The goal is a maximum zone-centre phonon frequency without LO shift of 576.8 cm⁻¹, within 20.0 cm⁻¹, among 14 crystals that contain boron. The candidates are calculated one by one with r2SCAN in VASP 6.6.1.

The mean atomic mass is already known for every candidate and is listed below.

<table>
<tr><th>candidate</th><th>mean atomic mass (u)</th></tr>
<tr><td>RhB (NiAs type)</td><td>56.9</td></tr>
<tr><td>VGe2B (P3m1)</td><td>51.8</td></tr>
<tr><td>InBP2 (R3m)</td><td>46.9</td></tr>
<tr><td>AlBP2 (R3m)</td><td>24.9</td></tr>
<tr><td>B3As2P (Imm2)</td><td>35.5</td></tr>
<tr><td>BP (wurtzite)</td><td>20.9</td></tr>
<tr><td>LuB2 (P6/mmm)</td><td>65.5</td></tr>
<tr><td>HfTaB2 (P4/mmm)</td><td>95.3</td></tr>
<tr><td>AlB2 (P6/mmm)</td><td>16.2</td></tr>
<tr><td>B2PN (R3m)</td><td>16.7</td></tr>
<tr><td>AlBSb2 (R3m)</td><td>70.3</td></tr>
<tr><td>ZrB2 (P6/mmm)</td><td>37.6</td></tr>
<tr><td>TaGe2B (P3m1)</td><td>84.3</td></tr>
<tr><td>NiB (NiAs type)</td><td>34.8</td></tr>
</table>

To pick candidates, we rely on what earlier results for crystals that contain boron show: those with a higher mean atomic mass mostly have a lower maximum zone-centre phonon frequency without LO shift.

The first candidate is AlB2, and its maximum zone-centre phonon frequency without LO shift comes out as 1016.1 cm⁻¹.

That is too high, so a crystal with a higher mean atomic mass is next: TaGe2B, whose mean atomic mass is 84.3 u. It gives 560.5 cm⁻¹.

With this result the search is complete, as this crystal is the one we set out to find.